SiSn3O8 (R-3): choice of biaxial strain in the (10-10) plane for a target density

Question: which biaxial strain in the (10-10) plane brings the density of SiSn3O8 (R-3) to 6.5 g/cm³, within 0.1 g/cm³? Method: PBE in VASP 6.6.1. Runs are available only at -3, -1.5, 0, +1.5 and +3 %.

The first run, at 0 %, gives 6.8 g/cm³.

The value so far is too high. It is known that stretching a crystal usually lowers its density. The next setting is therefore +3 %. It gives 6.5 g/cm³.

That is within the allowed distance from 6.5 g/cm³. The search is complete.